## Search over biaxial strain in the (0001) plane for a target strain normal to the plane in MgGeN2 (P3m1)

The question for this part of the work was at what biaxial strain in the (0001) plane the strain normal to the plane of MgGeN2 (P3m1) comes to -0.354 %, within 0.040 %. We answered it with PET-MAD-S 1.6 calculations in UPET 0.3.1. Only the settings -1, -0.5, +0.5 and +1 % were available for runs, and no values between them have been computed.

The search opened with a run at +0.5 %, which gave -0.177 %. Since a crystal that is stretched in a plane usually gets thinner across it, and the value found so far was too high, the search shifted to +1 %, where the result was -0.359 %. Since this is within the tolerance, the search was complete. Exactly -0.354 % would, on interpolating between the runs, be reached at about +0.986 %.